# The mean nearest-neighbour distance of Mg2SeS (P-4m2) as a function of biaxial strain in the (001) plane

The question here is which biaxial strain in the (001) plane gives Mg2SeS (P-4m2) a mean nearest-neighbour distance of 2.495 Å, within 0.001 Å, and we settled it with PBEsol calculations in VASP 6.6.1. The available runs are restricted to -2, -1, 0, +1 and +2 %, and intermediate settings were not computed.

We started at 0 %, which gives 2.486 Å. Given that stretching a crystal usually moves its atoms apart, a value that is too low points toward +1 %, and the run there gave 2.491 Å. A straight line through the last two runs reaches the target at about +1.8 %. The nearest available setting is +2 %, which gives 2.495 Å. The result falls within the tolerance, so no further runs are needed. In total the search took three runs.